PET-OMat-S calculations in UPET are used to find, among 13 crystals of three elements, one with a transverse speed of sound of 2.695 km/s. A result within 0.100 km/s counts as a match. Candidates are calculated one by one.

The table below gives the known mean atomic mass of every candidate.

```
candidate     structure  mean atomic mass (u)
Al3Co8Si5            P1                 43.30
CrReO4            P-43m                 50.37
NbFeBi     half-Heusler                119.24
HfRuN2            P-3m1                 76.89
Ti3PtSi4             Pm                 56.38
Ga5Sb4As            R3m                 91.06
Zn2Re2O7          Fd-3m                 55.92
TiGeO4            F-43m                 30.75
Zr4Ir7Ge6         Im-3m                126.25
NbInPt     half-Heusler                134.27
Zr5Al2C3           R-3m                 54.61
GePbCl4            R-3m                 70.27
CsFeTe2            C2/c                110.99
```

For crystals of three elements, the transverse speed of sound mostly falls as the mean atomic mass rises. Earlier results show this. The choice of the next candidate follows it.

Starting with Zn2Re2O7 gives 2.863 km/s.

Too high. Ti3PtSi4 is chosen next for its higher mean atomic mass of 56.38 u. The result is 2.950 km/s.

Ti3PtSi4 did not behave as the rule of thumb expects. Its result went further from the target. So the mean atomic mass alone does not decide. As the value lies above the target, HfRuN2 is selected, having a higher mean atomic mass of 76.89 u. It gives 2.688 km/s.

That is close enough to 2.695 km/s. This crystal is the one looked for.